## Which biaxial strain in the (0001) plane gives the wanted volume per atom for TiPtSe2S2 (P-3m1)

The volume per atom of TiPtSe2S2 (P-3m1) should come to 20.317 Å³, within 0.030 Å³. The question is which biaxial strain in the (0001) plane achieves this. Runs with rev-vdW-DF2 in VASP are used to find out. Settings are fixed in advance. They are 0, +1, +2 and +3 %, and runs are possible at these only.

A first calculation at +3 % gives 20.896 Å³. The value so far is too high. It is known that stretching a crystal usually gives it more volume. The next setting is therefore +2 %. It gives 20.701 Å³. A linear estimate from the last two runs points to about 0.0 %. The closest setting that can be used is 0 %. The result there is 20.311 Å³. That is close enough to 20.317 Å³. No further runs are needed.